# Adjustment of share of Al replaced by Ga for a prescribed lattice parameter c of Al2O3 (R-3c)

Calculations with HSE06 in VASP 6.6.1 were used to determine the share of Al replaced by Ga at which the lattice parameter c of Al2O3 (R-3c) reaches 13.193 Å, within 0.020 Å. No settings other than 0, 25, 50, 75 and 100 % were considered in the calculations.

The value obtained in the first run, at 25 %, is 13.097 Å. The result lies below the target. To find the direction, a second run is performed at 50 %, which yields 13.186 Å. This value lies within the tolerance, so the search was concluded after two runs.